## Worked example: a target substitution energy among lead-doped crystals

Which of these 10 lead-doped crystals reaches a substitution energy of 4.44 eV, within 0.20 eV? Candidates are calculated singly with PBE in VASP 6.6.1.

Start from distance to the site's neighbours, known for each candidate from earlier calculations.

```
candidate      crystal structure                      defect  mean distance to neighbours (Å)
Al4In4Sb3AsP4                R3m  Pb-doped, cell of 32 atoms                             2.79
Zr3VN4                     Pm-3m  Pb-doped, cell of 32 atoms                             2.50
AlBN2                      P-4m2  Pb-doped, cell of 32 atoms                             2.16
CaAl2                cubic Laves  Pb-doped, cell of 24 atoms                             3.00
K2NaCl3                    P-3m1  Pb-doped, cell of 24 atoms                             3.13
Tl6BiSb5                   P-4m2  Pb-doped, cell of 24 atoms                             3.00
Au4SnBi                       R3  Pb-doped, cell of 24 atoms                             3.39
InGaZnO4                     R3m  Pb-doped, cell of 28 atoms                             2.19
ScTaMo4                    F-43m  Pb-doped, cell of 24 atoms                             3.19
AlB2P3                      P3m1  Pb-doped, cell of 24 atoms                             2.57
```

Guide: in earlier results for lead-doped crystals, the substitution energy is mostly lower where the distance to the site's neighbours is larger.

Calculating Pb-doped Al4In4Sb3AsP4 first yields a substitution energy of 1.18 eV. The result is below the target, so we move to a smaller distance to the site's neighbours and take Pb-doped AlBN2, at 2.16 Å. Result: 8.66 eV. By a straight line through the last two points, the target needs a distance to the site's neighbours near 2.52 Å. Pb-doped Zr3VN4, with 2.50 Å, is closest among the rest and yields 4.49 eV. This is the crystal sought, found after three runs.